Aim: find which of 10 crystals of three elements reaches a bulk modulus of 227.6 GPa, give or take 7.0 GPa. Method r2SCAN, program unnamed, one crystal at a time. From earlier calculations I already have the mean nearest-neighbour distance of each candidate:

\begin{tabular}{lrr}
\hline
candidate & structure & mean nearest-neighbour distance (Å) \\
\hline
VWC & Pmn2\_1 & 2.037 \\
GePb2C & P-4m2 & 2.469 \\
ZrWC & P3m1 & 2.194 \\
Cu2PtRh & P4mm & 2.556 \\
ThWB4 & Cmmm & 2.060 \\
Al2BiAs & P3m1 & 2.544 \\
YAlO3 & R32 & 2.007 \\
CuScO2 & R-3m & 1.895 \\
ThBrN & P4/nmm & 2.676 \\
CdSn4Se5 & I4/m & 2.878 \\
\hline
\end{tabular}

Among crystals of three elements, a larger mean nearest-neighbour distance has mostly gone with a lower bulk modulus in earlier results, so I let the mean nearest-neighbour distance guide my choice.

Run 1 is VWC, giving 302.6 GPa. Since the value is too high, I pick ZrWC, whose mean nearest-neighbour distance is larger at 2.194 Å. Result: 231.9 GPa. This is the crystal I was looking for, and the search ends after two runs.